To find which of 11 crystals that contain thallium has an elastic constant C11 of 228 GPa within 8 GPa, I calculated the elastic constant C11 for one candidate at a time with r2SCAN in the unnamed plane-wave code.

Previous calculations have already provided the volume per atom of all candidates, as shown here:

| candidate | structure | volume per atom (Å³) |
|---|---|---|
| Zr2TlC | P6_3/mmc | 18.548 |
| TlCl | rock salt | 33.326 |
| YTlO3 | R32 | 14.594 |
| Tl2ICl | P4/mmm | 39.381 |
| LiIn2TlC2 | P-6m2 | 18.348 |
| TlBr | rock salt | 37.336 |
| Sc3Tl | Cu3Au type | 23.137 |
| TlI | rock salt | 43.832 |
| Na3TlTe3 | Pm-3m | 35.058 |
| Y3ZnTlP4 | P-43m | 30.193 |
| Li3TlTe3 | Pm-3m | 30.876 |

Among crystals that contain thallium, a larger volume per atom has mostly gone together with a lower elastic constant C11 in earlier results, and we can use that to pick candidates.

1. I started with Li3TlTe3, which gives 56 GPa.
2. We are below the target, so I chose YTlO3, which has a smaller volume per atom (14.594 Å³). The calculation gives 228 GPa.

So this crystal is the one, found after two runs.